The target is a mean nearest-neighbour distance of 1.7181 Å for LiGaSiO4 (C2/m), with a tolerance of 0.0010 Å. The setting varied is pressure, and each point is calculated with PBEsol in VASP 6.6.1. No settings other than 0, 4, 8 and 12 GPa can be run.

The search begins at 4 GPa, with a result of 1.7287 Å. The value so far is too high. Since pressure usually brings the atoms closer together, the next run uses 12 GPa, which gives 1.7137 Å. A straight line through the two latest results crosses the target at roughly 9.7 GPa. With 8 GPa as the nearest available setting, the run gives 1.7209 Å. Between the neighbouring settings 8 GPa and 12 GPa, the result crosses 1.7181 Å, but neither setting lands within the tolerance. The nearest result is 1.7209 Å, at 8 GPa. Interpolating linearly between the two gives about 9.6 GPa for the target.

The table gives every run in the order of execution.

```
pressure (GPa),mean nearest-neighbour distance (Å)
4,1.7287
12,1.7137
8,1.7209
```